The task is to find the pressure for which the mean nearest-neighbour distance of Ge5C7 (Cm) equals 1.736 Å, allowing 0.001 Å. Runs are done with PBEsol in the unnamed code. The available settings are 0, 2, 4 and 6 GPa. No runs are possible between or beyond them.

Began at 0 GPa and got 1.758 Å. The result is too high, and pressure usually brings the atoms closer together. Moved to 2 GPa accordingly, which gives 1.750 Å. A straight line through the last two runs reaches the target at about 5.5 GPa. Nearest available setting is 6 GPa, which gives 1.736 Å. This is close enough to 1.736 Å, so the search ends here, after three runs.